Which of 13 crystals of four elements has a density of 9.422 g/cm³, to within 0.200 g/cm³, is determined by calculating one candidate after another with PET-OMat-S in UPET. Known values of the mean atomic mass are collected for every candidate in the table below.

| candidate | mean atomic mass (u) |
|---|---|
| SrEuTi2O6 (Fm-3m) | 43.13 |
| LaZrGa2Pb2 (Amm2) | 130.66 |
| ScAl2InN4 (P-42m) | 33.72 |
| TiNb5AlRu7 (Amm2) | 89.06 |
| Fe6Si2GeSn3 (P-6m2) | 68.33 |
| ZrVCo6Ge5 (P-6m2) | 66.07 |
| VCo2MoSi2 (Pmn2_1) | 53.49 |
| Ti2TaNiSi4 (Pm) | 55.96 |
| Zr2HfTiO8 (Cmm2) | 44.73 |
| Al3NiIrRu (P3m1) | 72.15 |
| Zn3Cd2HgS6 (P1) | 67.83 |
| Cu2HgSnS4 (I-42m) | 71.83 |
| Al3Pt3BC (Amm2) | 86.13 |

The choice of the next candidate was guided by earlier results for crystals of four elements, according to which the density mostly rises with the mean atomic mass.

For Al3NiIrRu, the first candidate, the density is calculated to be 9.130 g/cm³.

As the value falls short of the target, a candidate with a higher mean atomic mass is chosen, namely Al3Pt3BC (86.13 u), which yields 9.526 g/cm³.

This crystal is thus the one sought, and no further candidates were calculated. In total, two runs were made.